### The density of crystals that contain lithium and a search for a set value

Among 15 crystals that contain lithium, we look for one with a density of 7.8 g/cm³, to within 0.2 g/cm³. Candidates are calculated one after another with PBE+D3 in CP2K.

The table below lists the mean atomic mass of every candidate, known beforehand.

```
candidate,structure,mean atomic mass (u)
Li3Cd,Fm-3m,33.3
Li4In2SbAs,Pmma,56.8
Li2H2SeO5,P2_1,17.5
LiGaAg2,Heusler,73.1
NaLiS,half-Heusler,20.7
Li7Au2N3,R-3m,40.4
LiAgBrCl,P4/mmm,57.5
LiGaSe2,P-3m1,58.7
Li2Sn2C3,R3m,41.0
LiAgSnAs2,P-4m2,76.7
LiP2HO6,R32,16.6
Li3Au,Fm-3m,54.4
Na7LiSe4,P-43m,40.3
LiAg2Sb,Heusler,86.1
LiZn,R-3m,36.2
```

The choice of candidate rests on a trend from earlier results for crystals that contain lithium. Those with a higher mean atomic mass mostly show a higher density.

First comes Li2H2SeO5, whose density is 2.6 g/cm³. Below the target: the next choice is LiAgSnAs2, with a higher mean atomic mass of 76.7 u, giving 5.5 g/cm³. This is too low, so the next candidate has a higher mean atomic mass: LiAg2Sb, at 86.1 u. It gives 7.6 g/cm³. This crystal is the one sought, and the search ends.